We want to know at which strain along [001] under uniaxial stress the density of Cu4AuPd3 (Pmm2) comes to 12.08 g/cm³, allowing a deviation of 0.01 g/cm³. Calculations with PBEsol in VASP 6.6.1 give the answer. The set of allowed settings is limited to -3, -2, -1 and 0 %.

At -1 %, the first run gives a value of 12.00 g/cm³. To correct a value that is too low, we use the fact that stretching a crystal usually lowers its density. This leads to -2 %, and the run gives 12.04 g/cm³. A straight line through the last two runs reaches the target at about -3.0 %. The nearest available setting is -3 %, which gives 12.08 g/cm³. With this result close enough to 12.08 g/cm³, the search ends after three runs.